HfSe2 (P2_1/c): the biaxial strain in the (100) plane needed for a wanted volume per atom

Question: what biaxial strain in the (100) plane gives HfSe2 (P2_1/c) a volume per atom of 23.022 Å³, within 0.060 Å³? The runs below use PBE as implemented in the unnamed code. Available settings: -2, -1, 0, +1 and +2 %. Calculations at other settings are not possible.

Run one, at +1 %: 24.024 Å³.

Result so far: too high. It is known that stretching a crystal usually gives it more volume, which points to 0 %. That run gives 23.698 Å³.

Fitting a straight line to the last two runs, I expect the target near −2.1 %. The run at −2 %, the nearest option, gives 23.064 Å³.

That is within the tolerance, so the search ends here.

The table below lists every run described above, in the order I made them.

```
strain (%)  volume per atom (Å³)
1                         24.024
0                         23.698
−2                        23.064
```